**Tuning the strain normal to the plane of CaF2 (fluorite) by biaxial strain in the (001) plane**

At which biaxial strain in the (001) plane does CaF2 (fluorite) have a strain normal to the plane of −1.203 %, to within 0.100 %? We address this with PET-OMat-S+D3(BJ) calculations in UPET. Runs were possible only at the settings -2.4, -1.2, +1.2 and +2.4 %.

The starting point is +1.2 %. It gives −0.630 %. The value obtained so far is too high. Since a crystal that is stretched in a plane usually gets thinner across it, the search moves to +2.4 %. This run gives −1.218 %.

This value meets the target of −1.203 % within the tolerance. The search is complete. By interpolation, the setting for exactly −1.203 % is about +2.37 %.